# Setting the volume per atom of Hf2TaSe3S3 (P3m1) by biaxial strain in the (0001) plane

Calculations with PBE+D3(BJ) in GPAW determine at which biaxial strain in the (0001) plane the volume per atom of Hf2TaSe3S3 (P3m1) reaches 21.4 Å³, to within 0.1 Å³. No setting other than -3.6, -2.4, -1.2 and 0 % can be run.

The search starts at -2.4 %, which gives 20.9 Å³. It is known that stretching a crystal usually gives it more volume. The value so far is too low, so the search continues with 0 %, which yields 21.8 Å³.

Drawing a straight line through the last two points puts the target near -1.1 %. At -1.2 %, the nearest available setting, the value is 21.4 Å³. The value falls within the tolerance, and no further runs are needed.